I was looking for one among 9 crystals with the wurtzite structure with a lattice parameter c of 6.160 Å, to within 0.040 Å. Each candidate was calculated in turn in VASP 6.6.1 using r2SCAN+D3(BJ).

Each candidate's mean atomic mass was known in advance and is given here.

```
candidate,mean atomic mass (u)
CdS,72.2
ZnTe,96.5
HgS,116.3
InSb,118.3
InAs,94.9
ZnS,48.7
CuSe,71.3
CuI,95.2
MgO,20.2
```

For crystals with the wurtzite structure, a higher mean atomic mass had mostly gone with a larger lattice parameter c in earlier results. I chose candidates with that in mind. First I calculated MgO. Its lattice parameter c was 4.959 Å. The result was below the target, so the next candidate needed a higher mean atomic mass. I chose CdS (72.2 u), which gave 6.745 Å. A linear estimate from the previous two results put the target at a mean atomic mass near 55.2 u. Next was ZnS, whose mean atomic mass of 48.7 u was the closest left, and it came out at 6.212 Å. After three runs, I stopped the search with nothing found. The target was 6.160 Å. The results and the search rule put the wanted mean atomic mass between 20.2 u and 48.7 u, and no candidate left untried had a mean atomic mass there. The nearest we got was ZnS, with 6.212 Å.